This search varies the biaxial strain in the (0001) plane for Si11GeC2 (R3m). The target is a density of 2.69 g/cm³, give or take 0.01 g/cm³. The calculations use PET-OMat-S in UPET 0.3.1. Calculations can be done for -2.4, -1.2, 0, +1.2 and +2.4 % and for no other setting.

We start at 0 %. The result is 2.74 g/cm³.
The current value is too high. The next setting follows from physics, because stretching a crystal usually lowers its density. We choose +1.2 %. It yields 2.68 g/cm³.
This result meets the target. The search stops after two runs.